Which of the films with (11-20) faces has the ionisation energy we want?

Among 9 films with (11-20) faces, which one has an ionisation energy of 5.087 eV, within 0.070 eV? I find out with PW91 calculations in GPAW, one crystal at a time. I took crystal structures that had already been relaxed with PBE. Before starting, I list the band gap of the candidates, which earlier calculations have already provided.

| candidate | crystal structure | film | band gap (eV) |
|---|---|---|---|
| Ga2S3(11-20) | R-3c | 12.4 Å | 1.214 |
| AlGaAsN(11-20) | R3m | 5.3 Å | 0.599 |
| SnPbTeS(11-20) | R3m | 4.4 Å | 1.270 |
| In2BiSb(11-20) | R3m | 9.5 Å | 0.461 |
| MgZn3Se2S2(11-20) | P3m1 | 10.0 Å | 2.154 |
| Ga2PN(11-20) | P3m1 | 5.3 Å | 0.976 |
| Li2TaSbO6(11-20) | R-3 | 10.4 Å | 2.139 |
| CdS(11-20) | wurtzite | 10.5 Å | 1.663 |
| In2AsP(11-20) | R3m | 4.3 Å | 1.663 |

I choose the candidates using a trend from earlier results: among films with (11-20) faces, the ionisation energy is mostly higher where the band gap is larger. For CdS(11-20), the first candidate, I get an ionisation energy of 6.115 eV. I need a lower value, so I go to a crystal with a smaller band gap. For Ga2PN(11-20), with 0.976 eV, I get 5.440 eV. A straight line through the last two results puts the target at a band gap of about 0.617 eV. Of the candidates left, AlGaAsN(11-20) comes nearest (0.599 eV), and it gives 4.868 eV. At this point I have to report that the search found nothing. From the rule I followed and the results collected, the band gap of the wanted crystal should lie between 0.599 eV and 0.976 eV. No candidate still on my list has a band gap in that range. For comparison, the closest result was AlGaAsN(11-20)'s, 4.868 eV.